Which of 10 crystals that contain indium has a minimum direct gap of 0.7 eV, within 0.1 eV? The minimum direct gap is calculated one candidate at a time with PBEsol+SOC in VASP. Before these calculations, all structures had been relaxed with PBEsol. The mean atomic mass of each candidate is already known. It is listed below.

| candidate | structure | mean atomic mass (u) |
|---|---|---|
| In4TeSeS2 | Pm | 91 |
| NbInC2 | P6_3mc | 58 |
| GaInHgTe4 | I-4 | 128 |
| AlInP2 | P-4m2 | 51 |
| YAlInN3 | P3m1 | 45 |
| CaGaInTe4 | I-4 | 105 |
| InAlSb2 | P-4m2 | 96 |
| AlInAs2 | P-4m2 | 73 |
| GaInCdTe4 | I-4 | 115 |
| MgGaInTe4 | I-4 | 103 |

Among crystals that contain indium, earlier results link a higher mean atomic mass to a smaller minimum direct gap in most cases. We use this to choose. We start with NbInC2, which gives 1.2 eV. This is too high. A crystal with a higher mean atomic mass is next: In4TeSeS2, with 91 u. It gives 1.0 eV. The value is above the target, so we pick a higher mean atomic mass. CaGaInTe4 has 105 u and gives 0.7 eV. This meets the target of 0.7 eV. The search ends here.